We want to find, among 13 films that contain arsenic, one whose ionisation energy is 4.821 eV to within 0.040 eV. Each candidate is calculated in turn with PBEsol+D3(BJ) in GPAW 26.7.0. The geometries used here come from an earlier relaxation with PBE.

The following table gives the band gap of the candidates, as found in earlier calculations.

| candidate | crystal structure | film | band gap (eV) |
|---|---|---|---|
| In2AsP(11-20) | R3m | 4.3 Å | 1.67 |
| Ga3BiAs2(100) | I-4m2 | 4.2 Å | 0.62 |
| Al5GaAs4P2(010) | Cm | 18.0 Å | 0.92 |
| GaInSbAs(11-20) | R3m | 6.6 Å | 0.34 |
| Ga3As2N(100) | Imm2 | 7.6 Å | 1.17 |
| Al2Ga3As3P2(100) | Imm2 | 4.0 Å | 1.86 |
| AlIn2As2P(010) | Cm | 6.3 Å | 0.59 |
| LiCdAs(110) | half-Heusler | 11.2 Å | 0.33 |
| AlGa2As3(100) | Imm2 | 8.1 Å | 1.10 |
| In2SbAs(11-20) | P3m1 | 9.0 Å | 0.86 |
| HgGeAsN(11-20) | P3m1 | 7.7 Å | 0.96 |
| Al3Ga2As3P2(100) | Imm2 | 8.0 Å | 1.17 |
| Al2InAs3(010) | Imm2 | 12.4 Å | 0.84 |

The choice is guided by a trend seen in earlier results for films that contain arsenic: a larger band gap mostly comes with a higher ionisation energy.

We begin with Al2Ga3As3P2(100), which gives 5.587 eV. This is too high, so we turn to a crystal with a smaller band gap: HgGeAsN(11-20), with 0.96 eV. It gives 5.237 eV. Being above the target, this points to a smaller band gap, so we try AlIn2As2P(010) at 0.59 eV. It yields 5.168 eV. The result is too high. Following the rule of thumb, we pick LiCdAs(110), which has a smaller band gap of 0.33 eV, and obtain 4.255 eV. Being below the target, this points to a larger band gap, so we try GaInSbAs(11-20) at 0.34 eV. It yields 4.833 eV. That settles the search: this crystal is the one that was looked for.